A target density for CoCuAg2 (Pmm2): search over the biaxial strain in the (001) plane

For CoCuAg2 (Pmm2), a density of 10.17 g/cm³ is wanted, within 0.03 g/cm³. The biaxial strain in the (001) plane that gives it is found from PBEsol calculations in VASP. Runs are possible only at -3, -1.5, 0, +1.5 and +3 %.

The starting point is 0 %. There, 10.07 g/cm³ is found. The present value is too low. The side to search is set by a known relation: stretching a crystal usually lowers its density. Accordingly -3 % is used. It yields 10.28 g/cm³.

The target is placed at about -1.4 % by a straight line through the last two runs. The run at -1.5 %, the nearest setting, gives 10.18 g/cm³. The target of 10.17 g/cm³ is therefore reached within the tolerance. The search stops here.